Matching a wanted band gap in SiC (zinc blende) by changing the thickness of a hydrogen-capped film with (110) faces

The task is to find the thickness of a hydrogen-capped film with (110) faces at which SiC (zinc blende) has a band gap of 2.03 eV, within 0.01 eV. I use PBE calculations in SIESTA for it. The structures come from an earlier relaxation with LDA, not with the method used here. Keep in mind that the setup allows 4.6, 6.1, 7.7 and 9.2 Å and nothing else.

The first run, at 7.7 Å, gives 2.06 eV. The value is too high. With only one run I cannot tell the direction, so I try 9.2 Å next and get 2.03 eV. This lies within the tolerance, so I stop the search.